The density of Zn3CdTeSeS2 (Cm) depends on the biaxial strain in the (001) plane. Which biaxial strain in the (001) plane gives 5.05 g/cm³, within 0.01 g/cm³? PBEsol calculations in VASP are used to find out. Runs are available only at 0, +0.5, +1 and +1.5 %.

Run 1 at +0.5 % gives 5.10 g/cm³.

So far the value is too high. The search moves to +1 % because stretching a crystal usually lowers its density. Result: 5.07 g/cm³.

A linear estimate from the last two runs puts the target at about +1.33 %. The next run is at +1.5 %, the nearest setting. Result: 5.05 g/cm³.

This is within the tolerance. The search ends.